The search looks among 14 crystals that contain mercury for one with a volume per atom of 23.2 Å³, within 0.6 Å³. Candidates are calculated one by one with PBE in CP2K.

For each candidate, the mean atomic mass is known in advance:

| candidate | structure | mean atomic mass (u) |
|---|---|---|
| Zn3Hg2SeS4 | Imm2 | 80 |
| Hg2SeS | Cm | 128 |
| HgCdSe2 | P-4m2 | 118 |
| CdHgTeSe | Pmm2 | 130 |
| Hg7Te5Se2 | R3m | 157 |
| Hg2TeS | R-3m | 140 |
| ZnCd2HgSe4 | P3m1 | 101 |
| ZnHg2S3 | I-4m2 | 94 |
| Hg2TeS | P-4m2 | 140 |
| CdHgTeSe | R3m | 130 |
| CuHgH2O2 | P-4m2 | 50 |
| ZnCd2HgSe3S | Pm | 95 |
| ZnHgS2 | R3m | 83 |
| BaHgF4 | R-3m | 69 |

Among crystals that contain mercury, a higher mean atomic mass has mostly gone with a larger volume per atom in earlier results. The search uses this to pick the next candidate.

The search starts with Hg7Te5Se2, which gives 35.6 Å³.

The target lies below this value, so ZnCd2HgSe4, at a lower mean atomic mass of 101 u, is calculated next: 28.6 Å³.

A straight line through the last two results puts the target at a mean atomic mass of about 58 u. CuHgH2O2 comes nearest among those left, at 50 u, and gives 11.7 Å³.

By a straight line through the two latest results, the target lies near a mean atomic mass of 85 u. The nearest remaining candidate is ZnHgS2, with 83 u, which gives 23.5 Å³.

This is the crystal sought. The search took four runs.